Which of these 13 films that contain copper has an electron affinity of 3.41 eV, within 0.08 eV? We calculate the electron affinity with HSE06 in VASP, one candidate at a time. The structures used here had already been relaxed with another method, PBE.

For each candidate, the band gap is known from previous calculations. We list these values first.

```
candidate         crystal structure    film  band gap (eV)
Cu2HgI4(101)                  I-42m  11.1 Å          2.047
CuInS2(110)                   I-42d   9.9 Å          1.608
AlCuO2(11-20)              P6_3/mmc   7.2 Å          2.924
NaCuCl2(11-20)                 P3m1   4.1 Å          3.630
NbCuO3(100)                    C2/m   5.1 Å          3.102
GaCuPCl(11-20)                  R3m   7.7 Å          2.873
ScCuS2(11-20)                  P3m1   9.4 Å          2.147
InCuTe2(11-20)                 P3m1   6.6 Å          1.115
AlGaCu2O4(11-20)              P-3m1   7.4 Å          2.295
LaInCu2O4(010)                 C2/m   9.1 Å          2.475
Cu3I2Br(100)                   Imm2   8.5 Å          2.950
InCuSe2(100)                 Pmn2_1   8.3 Å          1.227
CuSbSe2(010)                   Pnma  10.1 Å          1.163
```

Among films that contain copper, a larger band gap has mostly gone with a smaller electron affinity in earlier results. This tells us where to look first. Our first calculation is for CuInS2(110), with a result of 4.22 eV. To bring the result down, we pick a crystal with a larger band gap, namely LaInCu2O4(010) at 2.475 eV. The calculation gives 2.33 eV. Drawing a straight line through the two latest results, we expect the target at a band gap of about 1.980 eV. We take Cu2HgI4(101), at 2.047 eV, and obtain 4.14 eV. A linear estimate from the last two results points to a band gap near 2.220 eV. The closest remaining candidate is ScCuS2(11-20) (2.147 eV), which gives 3.44 eV. That is within the tolerance, so this crystal is the one we wanted.